# Finding a suitable effective electron mass among crystals that contain indium

Among 8 crystals that contain indium, we search for one whose effective electron mass equals 0.079 mₑ to within 0.010 mₑ. Each candidate is calculated in turn with PW91 in SIESTA 5.4.2. The band gap of every candidate is already known from earlier calculations and is collected below.

```
candidate          band gap (eV)
GaInO3 (R3c)                1.24
ScInN2 (P4/mmm)             0.31
Al2GaInAsP3 (Cm)            1.13
Y2InN3 (P-3m1)              1.31
Ga2InP3 (Cmc2_1)            0.93
ScInO3 (R3c)                2.52
ScIn3O6 (Cm)                1.38
Mg2Ga3InO8 (R-3m)           2.38
```

For crystals that contain indium, earlier results indicate that the effective electron mass is mostly larger where the band gap is larger. This relation helps in choosing which candidate to try.

1. We begin with Al2GaInAsP3, for which the calculation gives 0.106 mₑ.
2. Since the value is too high, we move to a crystal with a smaller band gap, namely Ga2InP3 at 0.93 eV. Its result is 0.076 mₑ.

That crystal meets the target within the tolerance, so the search concludes here, having taken two runs.